Below, 9 crystals that contain sulfur are examined one at a time until one has a mean nearest-neighbour distance within 0.0200 Å of 2.2014 Å. Each mean nearest-neighbour distance is calculated with LDA in CP2K. Before the search, we already know the mean atomic mass of each candidate, as listed below.

| candidate | mean atomic mass (u) |
|---|---|
| Co9S8 (Fm-3m) | 46.29 |
| Cd2TeS (Pmn2_1) | 96.12 |
| CaZnSeS (R3m) | 54.12 |
| CdS (P6_3mc) | 72.23 |
| GaSbTe2S (R3m) | 95.75 |
| MgHgS2 (P3m1) | 72.25 |
| Ge2Bi2Te3S2 (Cm) | 112.24 |
| Ge2TeS (P4/mmm) | 76.23 |
| GeS2 (I-42d) | 45.58 |

We rely on a trend seen in earlier results for crystals that contain sulfur. Those with a higher mean atomic mass mostly have a larger mean nearest-neighbour distance.

Starting with CaZnSeS, we obtain 2.4242 Å. The result lies above the target, so the search moves to a lower mean atomic mass. GeS2, at 45.58 u, gives 2.2069 Å. This crystal is the one the search was for. It took two runs to find it.